Which biaxial strain in its plane gives Ge2P2Te (single layer) a work function of 5.010 eV? A deviation of up to 0.005 eV is accepted. The work function is calculated with PW91 in VASP. Calculations can be done for -2.4, -1.2, 0, +1.2 and +2.4 % and for no other setting.

A first calculation at 0 % gives 5.033 eV. That is too high. One run does not show which way to go, so we try +1.2 %. This gives 5.055 eV. A straight line through the last two results points to -1.3 %. The nearest setting we can use is -1.2 %. It gives 5.008 eV. This is within the tolerance. The search ends.

Below is every run so far, listed in order of execution.

| strain (%) | work function (eV) |
|---|---|
| 0 | 5.033 |
| 1.2 | 5.055 |
| -1.2 | 5.008 |